The goal is to find, among 12 crystals that contain chlorine, one with an effective hole mass of 1.572 mₑ ± 0.060 mₑ. Each candidate is calculated with LDA in the unnamed code.

Earlier calculations give the following values of band gap for the candidates.

| candidate | band gap (eV) |
|---|---|
| Cs2TiI4BrCl (Cm) | 0.497 |
| Cs2Pb2I3Cl3 (Pmmm) | 1.182 |
| Rb2TeBrCl5 (I4mm) | 1.999 |
| Rb2TeBr3Cl3 (Fmm2) | 1.746 |
| BaBiClO2 (Cmcm) | 3.262 |
| Ba4I5Cl3 (Pm) | 3.330 |
| Pb4ICl7 (Pm) | 2.936 |
| Cs2TiIBrCl4 (I4mm) | 1.074 |
| ZrPCl (P3m1) | 1.560 |
| Cs2TiI2BrCl3 (Cm) | 0.560 |
| CsPbBrCl2 (P4/mmm) | 1.244 |
| CsPbBr2Cl (P4/mmm) | 1.209 |

The choice of candidate follows a trend seen in earlier results for crystals that contain chlorine: a larger band gap mostly comes with a larger effective hole mass. For ZrPCl, the first candidate, the calculated effective hole mass is 1.106 mₑ. That is too low, so a crystal with a larger band gap comes next: Rb2TeBrCl5, with a band gap of 1.999 eV. It gives 1.315 mₑ. Too low. The next candidate, Pb4ICl7, has a larger band gap of 2.936 eV and gives 1.553 mₑ. This crystal matches the target of 1.572 mₑ, and the search ends after three runs.